## Search for the biaxial strain in its plane that yields a target mean nearest-neighbour distance in B2PN (single layer)

For B2PN (single layer), the biaxial strain in its plane yielding a mean nearest-neighbour distance of 1.611 Å to within 0.004 Å is sought. AM05 calculations with SIESTA are used for this purpose. The search was confined to the discrete settings -3, -1.5, 0, +1.5 and +3 %.

A value of 1.571 Å results from the initial calculation at 0 %. +3 % was tried next, because the value so far was too low and stretching a crystal usually moves its atoms apart. It gave 1.612 Å. With this value, the target of 1.611 Å is reached within the tolerance after two runs, and the search was stopped. Interpolation between the runs places a value of exactly 1.611 Å at about +2.93 %.